# The density of TaWTe2Se2 (P-6m2) as a function of the strain along [1-100] under uniaxial stress

Using VASP 6.6.1 with optB86b-vdW, runs at several settings were made to find the strain along [1-100] under uniaxial stress at which the density of TaWTe2Se2 (P-6m2) is 9.072 g/cm³, within 0.006 g/cm³. Only the settings -0.8, 0, +0.8 and +1.6 % were available for the runs.

The search begins at 0 %, where the result is 9.113 g/cm³.

It is known that stretching a crystal usually lowers its density. As the current value was too high, this pointed towards +0.8 %, and that run returned 9.072 g/cm³.

Since this result lies within the tolerance, the search was complete after two runs.